Finding among crystals of space group I-42m a crystal with a given effective electron mass

To find which of 11 crystals of space group I-42m reaches an effective electron mass of 0.887 mₑ within 0.030 mₑ, the candidates are calculated in turn with HSE06 in VASP. The table below lists the minimum direct gap of each candidate, taken from earlier calculations.

```
candidate,minimum direct gap (eV)
Mg2AlAgSe4,2.9
MgZn2CdS4,3.2
Li3NbO4,7.1
CdAu2SnS4,0.3
Mg2ZnCdSe4,2.7
CdCu2SiTe4,1.3
Mg2GaAgS4,3.4
KMg2GaS4,3.8
Li2CdSnS4,3.1
Mg2ScCuS4,3.5
GaCd2AgS4,2.1
```

Previous results for crystals of space group I-42m point to a common trend, in which candidates with a larger minimum direct gap mostly have a larger effective electron mass. This trend is used to pick the next candidate.

The first calculation is for Mg2GaAgS4. Its effective electron mass comes out as 0.237 mₑ. Since the value is too low, a candidate with a larger minimum direct gap is chosen next. This is Mg2ScCuS4, whose minimum direct gap is 3.5 eV, and its result is 0.888 mₑ. The search is complete after two runs, because this crystal matches the target within the tolerance.